## Finding the biaxial strain in the (0001) plane that gives Hf3Ru3BiAs2 (P3) a chosen density of states near the Fermi level

Using VASP 6.6.1 with PBEsol, we search for the biaxial strain in the (0001) plane at which Hf3Ru3BiAs2 (P3) reaches a density of states near the Fermi level of 0.59 states/eV per atom, within 0.02 states/eV per atom. Calculations are available only at the following settings: 0, +1.5, +3 and +4.5 %.

The first run, at +1.5 %, gives 0.55 states/eV per atom.

Too low, then. One result alone does not show the direction, so the next run is at +3 %. The result is 0.64 states/eV per atom.

The search ends without a matching setting. Between +1.5 % and +3 %, which lie next to each other, the result passes through 0.59 states/eV per atom, but neither of them comes within the tolerance. Of the two, +1.5 % is closer, with 0.55 states/eV per atom. Interpolating linearly, the target would be reached at about +2.2 %.